Find the pressure for which the lattice parameter a of LiTi3O4 (Cmmm) equals 5.8853 Å, within 0.0080 Å. The calculations use PBE and run in the unnamed plane-wave code. The runs can be done at 0, 5, 10, 15 and 20 GPa. No other settings are possible.

At 0 GPa, the first calculation gives 6.0370 Å.

We have a value that is too high. It is known that pressure usually shortens the lattice parameters. This points to 10 GPa as the next setting. That run gives 5.9487 Å.

Fit a straight line to the last two points. The target falls at about 17.2 GPa. So the next run is at 15 GPa. It gives 5.9128 Å.

A linear estimate from the last two runs gives about 18.8 GPa. The nearest available setting is 20 GPa. There we get 5.8806 Å.

That is within the tolerance, and no further run is needed.